# Screening films with (110) faces for a chosen electron affinity

Using PBE in GPAW 26.7.0, we calculate the electron affinity of 9 films with (110) faces one at a time until we find one that reaches 3.655 eV within 0.100 eV. The crystal structures used here had been relaxed beforehand with PBEsol. From earlier calculations we already know the band gap of each candidate, as listed in the following table.

```
candidate      crystal structure    film  band gap (eV)
TiO2(110)               P4_2/mnm  13.0 Å           2.13
CdS(110)             zinc blende  18.6 Å           1.39
HfSnS4(110)                 Imma  10.2 Å           1.17
Si2N2O(110)               Cmc2_1   9.4 Å           3.71
Pb3TeSe2(110)             I4/mmm  12.5 Å           0.73
NaC(110)                I4_1/acd   7.1 Å           3.36
InAlN2(110)                I-42d  10.0 Å           1.07
CdTe(110)            zinc blende   6.9 Å           1.61
Na2PS3(110)                 C2/m  16.7 Å           2.82
```

Among films with (110) faces, a larger band gap has mostly gone together with a smaller electron affinity in earlier results. We use this trend to decide which candidate to try next.

Our first choice is Si2N2O(110), for which we obtain 2.779 eV. As the last result is too low, we pick Na2PS3(110), whose band gap of 2.82 eV is smaller, and find 2.162 eV. The result for Na2PS3(110) moved away from the target, against the rule of thumb, so the band gap is evidently not all that counts. We nevertheless continue the search. To raise the result, a candidate with a smaller band gap is selected: CdTe(110) (1.61 eV), giving 3.586 eV. The result lies close enough to the target of 3.655 eV, and this crystal is therefore the one sought.